### Searching among crystals of three elements for a given minimum direct gap

Our task is to find, among 11 crystals of three elements, a crystal whose minimum direct gap is 2.498 eV, within 0.200 eV. Each candidate is calculated in turn with mBJ, using VASP. The crystal structures used here had been relaxed beforehand with LDA. We start from the mean atomic mass of the candidates, known in advance and given in the following table.

| candidate | structure | mean atomic mass (u) |
|---|---|---|
| LiGaO2 | R-3m | 27.17 |
| GaCuO2 | P6_3/mmc | 41.32 |
| AgNO3 | R-3c | 33.97 |
| MgZn4S5 | R3m | 44.61 |
| MgZn2O3 | Imm2 | 33.84 |
| ZnCdSe2 | P-4m2 | 83.93 |
| Pb3SeS2 | P-3m1 | 127.45 |
| WSb2O6 | Aea2 | 58.15 |
| Ge2SiN4 | Pm | 32.77 |
| LiAgS | Cmcm | 48.96 |
| Mg7ZnO8 | Cmmm | 22.72 |

We let earlier results for crystals of three elements guide the choice. In those, a higher mean atomic mass mostly came with a smaller minimum direct gap.

The search opens with GaCuO2. Its minimum direct gap is 2.743 eV. The value lies above the target. Moving to a higher mean atomic mass, we calculate MgZn4S5, whose mean atomic mass is 44.61 u, and get 3.954 eV. Contrary to the rule of thumb, MgZn4S5 took us further from the target. The mean atomic mass is evidently not the only factor, so we carry on. Since we are above the target, we choose a crystal with a higher mean atomic mass. WSb2O6, at 58.15 u, gives 1.720 eV. The last two results, joined by a straight line, reach the target at a mean atomic mass of roughly 53.43 u. LiAgS, with 48.96 u, is the nearest candidate left, and its result is 2.408 eV. That is close enough to the target of 2.498 eV, so this crystal is our answer.